The task is to find the share of Au replaced by Pd at which Au (fcc) has a volume per atom of 15.166 Å³, within 0.100 Å³, using PBEsol calculations in SIESTA. The calculations can only be run at a fixed set of settings: 0, 25, 50, 75 and 100 %.

The search opens at 25 %, with a result of 16.554 Å³. That is too high, and one run does not show which way to go, so a second run is made at 50 %. It gives 15.770 Å³.

The last two points, joined by a straight line, suggest about 69 %. Taking the nearest setting, 75 %, the result is 15.122 Å³. That meets the target within the tolerance, so no further runs are needed.

Here are all of those runs side by side, in the order in which they were carried out.

```
share replaced (%),volume per atom (Å³)
25,16.554
50,15.770
75,15.122
```